Calculations with SevenNet-l3i5 in SevenNet were used to find, among 11 crystals that contain zinc, one whose elastic constant C33 is 178 GPa, within 7 GPa. One candidate was calculated at a time. The table below gives the formation energy for each candidate, as obtained in earlier calculations.

```
candidate   structure  formation energy (eV/atom)
Sc2Zn3O6          R3m                     −2.3263
ScZn4InO7    P6_3/mmc                     −1.8272
ZnIn2SnO6         R-3                     −1.4745
ZnIn2GeO6         R-3                     −1.4770
MgZnCd2Te4       P3m1                     −0.5612
ZnHg4Te4Se        I-4                     −0.2389
ZnPbTe2          P3m1                     −0.3429
Zn2SiGeP4         I-4                     −0.2788
Zn2Hg2SeS3       P3m1                     −0.4189
MnZn2Cu        P4/mmm                     −0.0159
ZnBeS2          I-42d                     −0.9323
```

Among crystals that contain zinc, earlier results indicate that the elastic constant C33 is mostly lower where the formation energy is higher. This served as a guide in the search.

A value of 190 GPa was obtained for ZnIn2GeO6, the first candidate. The result exceeded the target, and ZnBeS2, whose formation energy was −0.9323 eV/atom, was chosen for its higher formation energy. It gave 102 GPa. From a straight line through the last two results, a formation energy of about −1.4027 eV/atom would be needed. ZnIn2SnO6, with −1.4745 eV/atom, is the closest of those left and gave 173 GPa. With this value the target of 178 GPa is reached within the tolerance, and this crystal was taken as the answer after three runs.